This section seeks the biaxial strain in the (100) plane for which ZrHfTi2Si2Ge2 (Pm) attains a density of 7.173 g/cm³, allowing a deviation of 0.010 g/cm³. The density is calculated with PBE using VASP. Runs were possible at -3, -2, -1 and 0 % only, and the discussion below is confined to these settings.

As a starting point, the calculation at 0 % gives 6.987 g/cm³. At -2 %, the calculation gives 7.138 g/cm³. This setting was selected because the preceding value was too low and because stretching a crystal usually lowers its density. Since the direction was correct but the step too small, the search proceeds further, to -3 %, where the value is 7.210 g/cm³. It follows that none of the available settings satisfies the criterion. The target of 7.173 g/cm³ lies between the values obtained at -3 % and -2 %, two neighbouring settings, but each deviates by more than the tolerance. The smaller deviation belongs to -2 %, at 7.138 g/cm³. By linear interpolation, the target would be reached at approximately -2.5 %.